The task is to find the strain along [100] under uniaxial stress that gives Al2CuRu (Cmme) a density of states near the Fermi level of 0.437 states/eV per atom. The result may differ from the target by 0.004 states/eV per atom. Each run uses vdW-DF-C09 in SIESTA. Calculations are available only at -2.4, -1.2, 0, +1.2 and +2.4 %.

We begin with a run at 0 %. This gives 0.482 states/eV per atom.

This value is too high. One run does not show which way to go. A second run is therefore made at −2.4 %. It gives 0.437 states/eV per atom.

The result falls inside the tolerance. The search is complete.